We search 11 films that contain antimony for an ionisation energy of 5.31 eV, allowing 0.01 eV. The ionisation energy of each candidate is computed separately with PBEsol in Quantum ESPRESSO 7.5.

Earlier calculations give the band gap of each candidate:

\begin{tabular}{lrrr}
\hline
candidate & crystal structure & film & band gap (eV) \\
\hline
Ga5SbAs2P2(010) & Cm & 8.0 Å & 0.91 \\
ZnSnSb2(110) & I-42d & 4.4 Å & 0.49 \\
AlGaInSb3(11-20) & P3m1 & 4.4 Å & 1.13 \\
CaCd2Sb2(0001) & – & 8 Å, Cd at the surface & 0.64 \\
In5SbAs3P(11-20) & R3m & 6.5 Å & 0.36 \\
IrSbTe(100) & Pca2\_1 & 12.8 Å & 0.17 \\
Al2Ga2SbAs3(11-20) & R3m & 4.1 Å & 1.55 \\
GaIn2SbAs2(11-20) & P3m1 & 4.3 Å & 1.33 \\
Ga3InSbAs3(010) & Cm & 10.4 Å & 0.62 \\
Al2GaInSb4(11-20) & R3m & 4.4 Å & 1.20 \\
Al2GaSb3(11-20) & – & 9 Å, Sb at the surface & 0.61 \\
\hline
\end{tabular}

For films that contain antimony, earlier results link a larger band gap to a higher ionisation energy in most cases. Candidates are picked with this in mind. The first result, for Ga3InSbAs3(010), is 4.84 eV. Since the value is below the target, we turn to GaIn2SbAs2(11-20), with a larger band gap of 1.33 eV. It returns 5.06 eV. The result falls short of the target. We move to a larger band gap and take Al2Ga2SbAs3(11-20) (1.55 eV), which yields 5.31 eV. With this, the crystal that was looked for is found.